**Which of the crystals that contain sulfur has the effective hole mass I want?**

Which of 8 crystals that contain sulfur has an effective hole mass of 1.327 mₑ, within 0.100 mₑ? I calculated the effective hole mass with HSE06+D3(BJ) in the unnamed code, one candidate at a time. I used crystal structures that had already been relaxed with r2SCAN+D3(BJ). Earlier calculations already give the band gap of each candidate, and I have collected them in the table below.

\begin{tabular}{lr}
\hline
candidate & band gap (eV) \\
\hline
CS2 (Pnma) & 3.75 \\
H2C9S2I2N2 (P-1) & 2.12 \\
WMo3S8 (Imm2) & 1.41 \\
HfTiS4 (P-3m1) & 0.89 \\
Pt2Sn3S10 (C2/m) & 2.11 \\
H3C4S2NO (P-1) & 1.84 \\
ZrHfS4 (P-3m1) & 1.63 \\
H8C16S3 (P2\_12\_12\_1) & 3.58 \\
\hline
\end{tabular}

Earlier results for crystals that contain sulfur show that those with a larger band gap mostly have a larger effective hole mass, and I used this to guide my choice.

The first candidate is H3C4S2NO, and its effective hole mass comes out as 0.767 mₑ. The value is too low, so the next candidate has a larger band gap: H2C9S2I2N2, at 2.12 eV, giving 3.371 mₑ. Drawing a straight line through the last two results, I expect the target near a band gap of 1.90 eV. The closest candidate left is Pt2Sn3S10, at 2.11 eV, which gives 1.374 mₑ. So this is the crystal the search was meant to find.